Finding the biaxial strain in the (001) plane at which GdRu2Si2 (I4/mmm) has a given mean nearest-neighbour distance

Find the biaxial strain in the (001) plane for which the mean nearest-neighbour distance of GdRu2Si2 (I4/mmm) equals 2.5184 Å, within 0.0004 Å. The calculations use PBEsol and run in VASP. Calculations are available only at -0.5, 0, +0.5 and +1 %.

The first setting is 0 %. The value there is 2.5210 Å.

The value so far is too high. We know that stretching a crystal usually moves its atoms apart. So the next setting is −0.5 %, on the side this points to. It gives 2.5186 Å. This meets the target of 2.5184 Å within the tolerance. The search took two runs.